**Target maximum zone-centre phonon frequency without LO shift among crystals that contain silver**

This page records a search among 13 crystals that contain silver for a maximum zone-centre phonon frequency without LO shift of 155.9 cm⁻¹, with a tolerance of 5.0 cm⁻¹. Each candidate is calculated in turn with PBEsol in GPAW.

We already have the mean nearest-neighbour distances of all the candidates from earlier work:

| candidate | structure | mean nearest-neighbour distance (Å) |
|---|---|---|
| CuAg2Br3 | P-3m1 | 2.7417 |
| GaCu2Ag | F-43m | 2.6067 |
| AlNi2Ag | Heusler | 2.5429 |
| Ag2SnTe3 | Cmc2_1 | 2.7349 |
| RbAgCl2 | P-3m1 | 2.8769 |
| AgRh3 | P4/mmm | 2.6612 |
| CuAg2Sn | Heusler | 2.8060 |
| Mg3Ag2Te4 | P-43m | 2.7884 |
| GaCoAgAu | P4mm | 2.5719 |
| CoAg | WC type | 2.6668 |
| Ag3Hg | Cu3Au type | 2.9220 |
| NaAg3I4 | P-43m | 2.8361 |
| TaCo2Ag | P4/mmm | 2.5967 |

Previous results for crystals that contain silver point to a trend: a larger mean nearest-neighbour distance mostly comes with a lower maximum zone-centre phonon frequency without LO shift. The search follows this trend. The first candidate is TaCo2Ag, and its maximum zone-centre phonon frequency without LO shift comes out as 264.6 cm⁻¹. Too high, then, so we look for a larger mean nearest-neighbour distance and pick RbAgCl2 (2.8769 Å). The result is 184.2 cm⁻¹. The result is too high. Choosing a larger mean nearest-neighbour distance, we take Ag3Hg, whose mean nearest-neighbour distance is 2.9220 Å, and get 152.8 cm⁻¹. This crystal is the one sought, which ends the search after three runs.